**Screening crystals of space group I-4m2 for a target elastic constant C44**

The target is an elastic constant C44 of 64.5 GPa within 3.0 GPa. Candidates are 10 crystals of space group I-4m2, calculated successively with SevenNet-l3i5 in SevenNet 0.13.0.

Each candidate's mean nearest-neighbour distance, taken from earlier calculations, is listed in the table.

\begin{tabular}{lr}
\hline
candidate & mean nearest-neighbour distance (Å) \\
\hline
Al5In2Sb7 & 2.73 \\
LuNbSiGeO8 & 1.77 \\
Al3SbAs2 & 2.54 \\
LaTaSiGeO8 & 1.80 \\
LuTaSi2O8 & 1.72 \\
Si2Ge3Sn & 2.47 \\
Si3Ge5Sn2 & 2.48 \\
Hf2TiNbN4 & 2.21 \\
Hf2NbMoN4 & 2.21 \\
ZrSi2SnO8 & 1.73 \\
\hline
\end{tabular}

Earlier results show that crystals of space group I-4m2 with a larger mean nearest-neighbour distance mostly have a lower elastic constant C44. The selection follows this trend.

First, LaTaSiGeO8 is calculated: 6.7 GPa.

This is too low, so a crystal with a smaller mean nearest-neighbour distance follows: LuTaSi2O8 (1.72 Å), giving 91.9 GPa.

Since the value lies above the target, we turn to LuNbSiGeO8, whose mean nearest-neighbour distance is larger at 1.77 Å. It gives 81.2 GPa.

No untried candidate has a mean nearest-neighbour distance between 1.77 Å and 1.80 Å, the interval implied by the results so far and by the rule guiding the search. The search therefore ends without a match. The closest result is 81.2 GPa, for LuNbSiGeO8.